We search 11 crystals that contain germanium for one with a lattice thermal conductivity at 300 K of 35.8 W/(m K). A deviation of up to 2.0 W/(m K) is accepted. Each candidate is calculated in turn with PET-OMat-S in UPET.

The transverse speed of sound of every candidate is known from earlier calculations. It is shown below.

```json
[
  {"candidate": "Hg2GeSnAs4", "structure": "I-4", "transverse speed of sound (km/s)": 1.824},
  {"candidate": "MgGeN2", "structure": "I-42d", "transverse speed of sound (km/s)": 4.332},
  {"candidate": "GeO2", "structure": "P3_221", "transverse speed of sound (km/s)": 2.617},
  {"candidate": "MgGeO3", "structure": "R-3", "transverse speed of sound (km/s)": 4.359},
  {"candidate": "HfGeO4", "structure": "Pmn2_1", "transverse speed of sound (km/s)": 3.788},
  {"candidate": "ZrGeO4", "structure": "Pmn2_1", "transverse speed of sound (km/s)": 4.309},
  {"candidate": "SiGe3", "structure": "P-4m2", "transverse speed of sound (km/s)": 3.286},
  {"candidate": "Si4Ge", "structure": "C2/m", "transverse speed of sound (km/s)": 4.420},
  {"candidate": "HfPdGe", "structure": "half-Heusler", "transverse speed of sound (km/s)": 2.284},
  {"candidate": "SiGe", "structure": "P-6m2", "transverse speed of sound (km/s)": 3.684},
  {"candidate": "Ag2GeTe3", "structure": "Cmc2_1", "transverse speed of sound (km/s)": 1.425}
]
```

Earlier results for crystals that contain germanium help here. In them, transverse speed of sound and lattice thermal conductivity at 300 K mostly increase together. The choice of candidate follows from this. We start with MgGeN2. The calculation gives 52.5 W/(m K). The value is too high. We therefore choose a crystal with a lower transverse speed of sound. That crystal is SiGe, with 3.684 km/s. It gives 35.9 W/(m K). This is within the tolerance of the target. This crystal is the one we were looking for.